Among crystals that contain gallium, one crystal with the wanted minimum direct gap

The aim is to find, among 14 crystals that contain gallium, one with a minimum direct gap of 1.714 eV within 0.080 eV. Candidates are calculated one at a time with r2SCAN in GPAW. The structures used were those relaxed previously with PBEsol, a separate method. Each candidate's mean atomic mass is known beforehand and given in the table.

| candidate | structure | mean atomic mass (u) |
|---|---|---|
| Al2GaSbAs2 | I-4m2 | 66 |
| Al2GaInN4 | I-4 | 37 |
| YGa4InN6 | Cm | 47 |
| AlGa3As2P2 | P3m1 | 56 |
| Ga3AlN4 | Pm | 37 |
| Na2AlGaO4 | P-3m1 | 26 |
| ScGa3In2N6 | P31m | 47 |
| Sc2AlGaO6 | P-6m2 | 28 |
| ZnGa2O4 | spinel | 38 |
| AlGa2InO6 | P-3m1 | 38 |
| GaIn2P3 | P3m1 | 65 |
| AlGaS3 | C2/m | 39 |
| Ga3AlN4 | P3m1 | 37 |
| Ga4AsP3 | P-4m2 | 56 |

For crystals that contain gallium, previous results indicate that the minimum direct gap is mostly smaller where the mean atomic mass is higher. Candidates are chosen accordingly.

The search begins with GaIn2P3. Its minimum direct gap is calculated as 0.996 eV. Since the result is too low, AlGa3As2P2 is chosen next for its lower mean atomic mass of 56 u. The result is 1.354 eV. The result falls short of the target, so the search turns to a lower mean atomic mass. With YGa4InN6, whose mean atomic mass is 47 u, the value is 1.730 eV. With the target at 1.714 eV, this result is close enough, and the search concludes with this crystal.